The aim is to find the strain along [001] under uniaxial stress that brings the transverse strain of LaRu4P12 (Im-3) to 0.13 % within 0.03 %. We calculate this with r2SCAN+D3(BJ)-ATM in the unnamed plane-wave code. We compute this quantity only at -1, -0.5, +0.5 and +1 %.

A first calculation at +0.5 % gives −0.13 %. Because a crystal that is stretched in one direction usually shrinks across it and the present value is too low, we choose −0.5 % as the next setting. It gives 0.12 %. The result meets the tolerance, and no further runs are needed.